### Selecting from crystals that contain arsenic by bulk modulus

Among 13 crystals that contain arsenic, we seek one with a bulk modulus of 76.75 GPa ± 1.00 GPa, computing candidates in turn with PBEsol using VASP 6.6.1. Each candidate's volume per atom, taken from earlier calculations, is listed in the table.

```
candidate           volume per atom (Å³)
AlGa3As2P2 (P-4m2)                21.454
Cd2GeSnAsP3 (P1)                  24.290
GaAlAs2 (Pmc2_1)                  22.806
AlIn5As6 (Pmm2)                   27.290
Ga2AgAsS2 (I-4m2)                 21.625
Ca2AsBr (R-3m)                    27.420
Al4SbAs2P (P3m1)                  23.760
Al5InAs3P3 (Cm)                   22.398
Al2InAsP2 (P3m1)                  22.822
Al5Sb3AsP (Cm)                    25.977
NaAsSe2 (R3m)                     22.923
TaAs2 (C2/m)                      17.693
AlInAsP (P3m1)                    24.110
```

Earlier results show that crystals that contain arsenic with a larger volume per atom mostly have a lower bulk modulus. The selection follows this trend.

For Ca2AsBr, the first candidate, the bulk modulus is 34.99 GPa. Too low. A smaller volume per atom is needed, so NaAsSe2 (volume per atom 22.923 Å³) is calculated, giving 44.89 GPa. The result falls short of the target. Next is AlGa3As2P2, with a smaller volume per atom of 21.454 Å³, which yields 77.15 GPa. With this result, the crystal matching 76.75 GPa is found.